This search concerns SiSn (rock salt): which biaxial strain in the (001) plane gives a strain normal to the plane of −0.04 %, within 0.01 %? Each run is a PBE calculation in SIESTA 5.4.2. The settings available for the runs are -1.5, -0.75, +0.75 and +1.5 %, and no others.

First setting: +1.5 %. Result: −0.15 %. Our value is too low, and a crystal that is stretched in a plane usually gets thinner across it. The search therefore moves to −0.75 %, where we get 0.04 %.

Following a straight line through the two latest results, the target should lie near +0.20 %. The run at +0.75 %, the nearest setting, gives −0.05 %. That result is close enough to the target of −0.04 %, and we stop after three runs.